Finding the pressure that gives BaO (rock salt) a chosen density

The question is which pressure brings the density of BaO (rock salt) to 6.21 g/cm³, within 0.02 g/cm³. Calculations with r2SCAN in VASP 6.6.1 answer it. Runs are possible only at 0, 1.5, 3 and 6 GPa.

Run one is at 0 GPa. It gives 5.98 g/cm³.
So far the result is too low. Since pressure raises the density, the next setting is 1.5 GPa. It gave 6.10 g/cm³.
A straight line through the last two runs reaches the target near 2.9 GPa. The nearest available setting is 3 GPa. It gives 6.20 g/cm³.
This meets the target of 6.21 g/cm³ within the tolerance. The search stops after three runs.